### Worked example: choosing from films with (110) faces that contain oxygen by minimum direct gap

The task is to find, among 12 films with (110) faces that contain oxygen, a crystal whose minimum direct gap is 3.48 eV within 0.10 eV. Each candidate is calculated in turn with PBEsol, using VASP 6.6.1.

The table below gives the mean nearest-neighbour distance of each candidate, taken from earlier calculations.

| candidate | crystal structure | film | mean nearest-neighbour distance (Å) |
|---|---|---|---|
| Ta2O5(110) | Cmmm | 11.1 Å | 1.905 |
| NbGaO4(110) | C2/m | 3.6 Å | 1.870 |
| SiO2(110) | rutile | 8.9 Å | 1.736 |
| Sr2InPO6(110) | Fm-3m | 10.9 Å | 1.935 |
| LaVO4(110) | I4_1/amd | 7.9 Å | 1.831 |
| Mg4ZnO5(110) | I4/mmm | 4.2 Å | 2.101 |
| MgZn2O3(110) | – | 9 Å, Mg at the surface | 2.031 |
| Mg3Zn2O5(110) | I4/mmm | 6.4 Å | 2.101 |
| LuVO4(110) | I4_1/amd | 9.9 Å | 1.789 |
| BaO(110) | rock salt | 5.9 Å | 2.664 |
| Cd2As2O7(110) | C2/m | 5.5 Å | 1.800 |
| TiO2(110) | C2/m | 7.1 Å | 1.819 |

For films with (110) faces that contain oxygen, earlier results indicate that the minimum direct gap is mostly smaller where the mean nearest-neighbour distance is larger. We let this steer the search.

Starting with Mg4ZnO5(110), the calculation gives 2.88 eV. Too low, so a smaller mean nearest-neighbour distance is wanted. We take Ta2O5(110) (1.905 Å), which yields 2.78 eV. This result for Ta2O5(110) runs against the rule of thumb, showing that other things besides the mean nearest-neighbour distance matter. The search continues. Since the value is too low, we choose SiO2(110), with a smaller mean nearest-neighbour distance of 1.736 Å, and obtain 3.54 eV. This is the crystal that meets the target of 3.48 eV, and we stop after three runs.